The minimum direct gap of BN (P6_3/mmc) depends on the shear strain between [1-100] and [0001], and the task is to find the setting at which it equals 5.81 eV within 0.01 eV. All calculations use HSE06 in PySCF. All structures entering these calculations had previously been relaxed with r2SCAN+rVV10. Runs can be carried out only at 0, +1.5, +3 and +4.5 %, so the answer has to be found among these settings.

Starting at 0 %, the calculation returns 6.03 eV. With the first run at an extreme setting and its value too high, all remaining choices lay on one side. Of these, +3 % was taken next. Its result was 5.89 eV. A linear estimate from the last two points puts the target at roughly +4.7 %. The next run is therefore made at +4.5 %, the nearest available setting, and gives 5.81 eV. The value now agrees with the target of 5.81 eV within the tolerance, and the search is complete after three runs.